## Crystals of space group P3m1 screened for a prescribed mean nearest-neighbour distance

Among 11 crystals of space group P3m1, the one with a mean nearest-neighbour distance of 2.45 Å, within 0.02 Å, is sought. The mean nearest-neighbour distance is calculated with SevenNet-0 in SevenNet 0.13.0 for one candidate at a time.

The following table gives the known mean atomic mass of every candidate.

```
candidate    mean atomic mass (u)
ZnCdSe2                      83.9
Si2GeSnC2                    45.3
Zn3Cd3Se2S4                  68.3
Co3Pd4Sn4                    97.9
Al6SbN5                      29.5
Zn2PbSeS2                    80.2
Zn6TeSeS4                    60.6
GaIn2Sb3                    110.8
GaAlAs2                      61.6
ZrHfVO6                      46.3
Al2BiP                       73.5
```

Among crystals of space group P3m1, earlier results show that the mean nearest-neighbour distance is mostly larger where the mean atomic mass is higher. The candidates are chosen with this in mind.

The calculation of ZrHfVO6 is carried out first and gives 2.11 Å. A higher mean atomic mass is sought in the next candidate because the last result lies below the target. This leads to Zn2PbSeS2, with 80.2 u, which gives 2.50 Å. From the last two results, a linear estimate points to a mean atomic mass of roughly 75.9 u. Among those left, Al2BiP is closest with 73.5 u. It returns 2.49 Å. The last result exceeds the target. A candidate with a lower mean atomic mass is therefore calculated: Zn3Cd3Se2S4 (68.3 u), which yields 2.46 Å. The search ends here, since this crystal reaches the target of 2.45 Å within the tolerance after four runs.